## ZnS (zinc blende): the thickness of a film with (110) faces that gives a chosen band gap

The band gap of ZnS (zinc blende) is to be brought to 2.419 eV, within 0.020 eV, by choosing the thickness of a film with (110) faces. The calculations use GPAW with revPBE+D3. Before these calculations, the structures were relaxed with PBE. Calculations can be done at 3.8, 5.8, 7.7 and 9.6 Å and at no other setting.

Starting at 5.8 Å, the result is 2.510 eV.

The value is too high. Since a single run does not show the direction, a second one follows at 3.8 Å and gives 2.893 eV.

The last step went the wrong way, so the next run is at 9.6 Å, on the other side. It gives 2.430 eV.

With this value the target of 2.419 eV is met, and no further run is needed.